## Uniaxial strain along x and the pressure of WC (P-6m2): locating a target value

The task is to find the uniaxial strain along x at which WC (P-6m2) has a pressure of 4.0 GPa. A deviation of 0.5 GPa is allowed. Each run is a calculation with r2SCAN, done in the unnamed code. The runs can be done at -3, -2.5, -2, -1.5, -1 and -0.5 %. No other settings are possible.

We start at -0.5 %. The result is 1.9 GPa.

The value so far is too low. We know that stretching a crystal lowers the pressure in it. So the next setting is -1 %, on the side this points to. It gives 4.0 GPa. The target of 4.0 GPa is reached within the tolerance. The search ends after two runs.